### Target band gap: a search across crystals of space group I-42m

To find which of 11 crystals of space group I-42m has a band gap of 0.901 eV within 0.100 eV, I calculated the candidates one by one with r2SCAN in GPAW 26.7.0. For all candidates, the mean atomic mass is known beforehand. The values are listed below.

\begin{tabular}{lr}
\hline
candidate & mean atomic mass (u) \\
\hline
In4As3P & 89.4 \\
Cu2HgSnS4 & 71.8 \\
GaInAg2S4 & 66.1 \\
ZnBePb2As4 & 98.6 \\
Na2SrSnS4 & 47.6 \\
CdAg2SiTe4 & 108.3 \\
Na2SrPbS4 & 58.6 \\
GaInTl2Se4 & 113.6 \\
Na2SrGeS4 & 41.8 \\
Mg2ScCuS4 & 35.7 \\
Au3PTe4 & 141.5 \\
\hline
\end{tabular}

To choose among the candidates, I relied on earlier results for crystals of space group I-42m: in these, the band gap is mostly smaller where the mean atomic mass is higher.

Starting with Cu2HgSnS4, I obtain 0.000 eV. Since the result falls short of the target, the next candidate has a lower mean atomic mass. I took Na2SrSnS4 (47.6 u) and obtained 2.948 eV. A linear estimate from the last two points gives a mean atomic mass of about 64.4 u, so I chose GaInAg2S4, whose mean atomic mass of 66.1 u is the nearest among the remaining candidates. This gives 0.838 eV. With this result, the crystal meets the target value 0.901 eV, and no further candidates were needed.